For FeNiPd2 (P2/m), the mean nearest-neighbour distance depends on the pressure. This search finds the pressure that gives a mean nearest-neighbour distance of 2.5922 Å, within 0.0020 Å. The calculations are done with PET-OMat-S in UPET. The available settings are limited to 0, 4, 8 and 12 GPa.

At 0 GPa, the first run gives 2.6125 Å. The current value is too high. It is known that pressure usually brings the atoms closer together. The search therefore moves to 4 GPa, which gives 2.6021 Å. Fitting a straight line to the last two runs gives an estimate of 7.8 GPa. The run is made at 8 GPa, the nearest available setting. The result is 2.5912 Å. This meets the tolerance. The workflow ends the search.